# Which of the crystals of space group R-3m has the wanted transverse speed of sound

This search covers 11 crystals of space group R-3m. The target transverse speed of sound is 2.113 km/s, with a tolerance of 0.100 km/s. One candidate at a time is calculated with PBEsol, using VASP.

For each candidate, earlier calculations provide the mean nearest-neighbour distance. The table collects these values.

```
candidate  mean nearest-neighbour distance (Å)
MgPd                                    2.6994
AgBiTe2                                 2.9981
BaGeF6                                  1.9361
Sc3GaH12                                1.8500
Bi                                      3.0797
RbLuS2                                  2.8324
KYF4                                    2.2869
Ta2Re3                                  2.7165
Lu2YB6                                  2.1156
TiNiSi4                                 2.3528
MgPbSe2                                 2.8372
```

Within crystals of space group R-3m, crystals with a larger mean nearest-neighbour distance mostly show a lower transverse speed of sound. This comes from earlier results. It guides which candidate we try.

1. The first candidate is TiNiSi4. Its transverse speed of sound comes out at 4.390 km/s.
2. The value is too high. We therefore choose a crystal with a larger mean nearest-neighbour distance. That crystal is Bi, with 3.0797 Å. It gives 1.203 km/s.
3. A straight line through the last two results puts the target at a mean nearest-neighbour distance of about 2.8721 Å. Among the remaining candidates, MgPbSe2 comes nearest, at 2.8372 Å. It gives 2.150 km/s.

The result lies within the tolerance. So this is the crystal sought.